At what pressure does the mean nearest-neighbour distance of Si3GeO8 (P3) reach 1.620 Å, to within 0.001 Å? We answer this with calculations using PBEsol in Quantum ESPRESSO. Runs are available only at 0, 1.5, 3 and 6 GPa, and no intermediate settings may be used.

Our first run is made at 0 GPa, and it gives 1.626 Å. So far the value is too high. Since pressure usually brings the atoms closer together, the next setting should lie on the side that corrects this, and we therefore try 1.5 GPa, which gives 1.623 Å. A linear estimate from the last two points puts the target at roughly 3.0 GPa, so the next run is at 3 GPa, the nearest setting we can use. It yields 1.620 Å. So 3 GPa is the answer, with a value of 1.620 Å, reached after three runs.